The aim was to find which of 14 crystals of space group Cc that contain oxygen has a minimum direct gap of 4.0 eV, within 0.1 eV. Candidates were calculated one after another using HSE06@PBE in GPAW. Structural relaxation was carried out earlier with a separate method, PBE.

For all candidates, the mean atomic mass is known in advance, as listed below.

| candidate | mean atomic mass (u) |
|---|---|
| SiO2 | 20.0 |
| BiPO5 | 45.7 |
| GeCO4 | 24.8 |
| HfCO4 | 42.4 |
| SnCO4 | 32.5 |
| AsPO5 | 26.6 |
| YAlO3 | 32.8 |
| SiGeO4 | 27.5 |
| SnO2 | 50.2 |
| SiGeN2O | 28.9 |
| GeO2 | 34.9 |
| BaSrIn2O5 | 59.4 |
| NbSbO5 | 42.1 |
| AlInO3 | 38.0 |

The search is guided by a trend seen in earlier results for crystals of space group Cc that contain oxygen. In these, a higher mean atomic mass is mostly accompanied by a smaller minimum direct gap.

The first calculation, for BiPO5, gave 3.5 eV. The last result fell short of the target. We therefore moved to a lower mean atomic mass and calculated NbSbO5 (42.1 u), obtaining 3.8 eV. Drawing a straight line through the last two results gives a mean atomic mass of about 39.7 u for the target. We chose AlInO3, at 38.0 u, and obtained 4.0 eV. It is therefore the crystal that was looked for. The search required three runs.